For Ba3Ti2SnO9 (P4/mmm), the minimum direct gap should be 2.339 eV, within 0.006 eV. Which pressure gives this? r2SCAN calculations in VASP 6.6.1 are used to find out. The geometries used here were relaxed with another method, PBE. The available settings are 0, 4, 8 and 12 GPa, and no others.

First run: 0 GPa. Result: 2.294 eV.

The first value was too low, and it came from an end setting. Only one direction is open. The next run uses 8 GPa and gives 2.376 eV.

From the last two runs, a straight line puts the target at about 4.4 GPa. The nearest setting is 4 GPa. There we get 2.338 eV.

This is within the tolerance of the target value. We stop here after three runs.